Calculations with PBE in VASP 6.6.1 are used to find at which biaxial strain in the (0001) plane the static permittivity of PbSbAsO6 (P312) comes to 18.47, within 0.08. Runs are possible only at -1, 0, +1 and +2 %.

We start at 0 %. The result is 18.71. The value is too high, and the direction is not yet known. A run at -1 % gives 18.50. The result meets the target of 18.47 within the tolerance. The search ends after two runs.